We seek, among 10 crystals of four elements, a crystal whose effective hole mass equals 0.823 mₑ to within 0.070 mₑ. Each candidate is computed in turn with PBEsol in GPAW. From earlier calculations, the band gap of every candidate is already known and is given in the following table.

| candidate | structure | band gap (eV) |
|---|---|---|
| Hf2TiSnO8 | Immm | 1.89 |
| Zr2CdHgS6 | R32 | 0.79 |
| VZn2BO6 | R3 | 2.23 |
| CsNaPb2I6 | P4/mmm | 1.16 |
| ZrSiN2O | Cm | 2.77 |
| Zn4TeSeS2 | I-42m | 1.24 |
| RbInBrCl | P4mm | 2.41 |
| CsAuBr2Cl | Cm | 0.29 |
| BaTiSO2 | P4/mmm | 0.50 |
| MgTiAl2O6 | R-3 | 3.21 |

The choice of candidates relies on a trend from earlier results for crystals of four elements: a larger band gap mostly goes with a larger effective hole mass.

Starting with VZn2BO6 yields 2.103 mₑ. Since the value is too high, BaTiSO2 is tried next, having a smaller band gap of 0.50 eV. It yields 0.575 mₑ. From a straight line through the two latest points, the target lies near a band gap of 0.78 eV. We calculate Zr2CdHgS6, at 0.79 eV, and obtain 0.835 mₑ. Zr2CdHgS6 meets the target with 0.835 mₑ, after three runs.